### Search over thickness of a film with (110) faces for a chosen surface energy of RbNaF2 (P4/mmm)

Calculations with r2SCAN in VASP are used to find the thickness of a film with (110) faces at which RbNaF2 (P4/mmm) has a surface energy of 0.015 J/m², within 0.003 J/m². The set of permitted settings is limited to 5.3, 7.9, 10.6 and 13.2 Å.

At 5.3 Å, the first run yields 0.103 J/m². With the first run at an end of the range and its value too high, only one direction is left to explore. The workflow continues with 7.9 Å: 0.049 J/m². The result moved toward the target but fell short, so the next run is at 10.6 Å, further on. It gives 0.015 J/m². The target of 0.015 J/m² is met within the tolerance after three runs.